The task is to find the biaxial strain in the (0001) plane at which Co7Ir (P-6m2) has a volume per atom of 11.48 Å³, to within 0.03 Å³. The calculations use PBEsol in VASP 6.6.1. For this question, results exist at -1.5, 0, +1.5 and +3 % only.

At -1.5 %, the starting point, the result is 10.80 Å³.

The value so far is too low. Since stretching a crystal usually gives it more volume, the next setting to try is +1.5 %, which gives 11.27 Å³.

A straight line through the last two runs reaches the target at about +2.8 %. The nearest available setting is +3 %, which gives 11.50 Å³.

That result is close enough to the target of 11.48 Å³, and no further runs are needed.